To identify the biaxial strain in the (0001) plane giving a density of 6.46 g/cm³ (tolerance 0.02 g/cm³) for Zn3Hg3SeS5 (P3m1), we performed PBEsol calculations in VASP at several settings. Runs are available at -2, -1, 0, +1 and +2 % and at no other settings.

The first run, at 0 %, gives 6.31 g/cm³. Given that stretching a crystal usually lowers its density, and that the value found so far is too low, the search continues at -1 %. The result there is 6.39 g/cm³.

From the last two runs, a linear estimate puts the target at approximately -1.9 %. At -2 %, the closest available setting, the value is 6.47 g/cm³. This meets the target of 6.46 g/cm³: at -2 %, the value is 6.47 g/cm³. In total, three runs were required.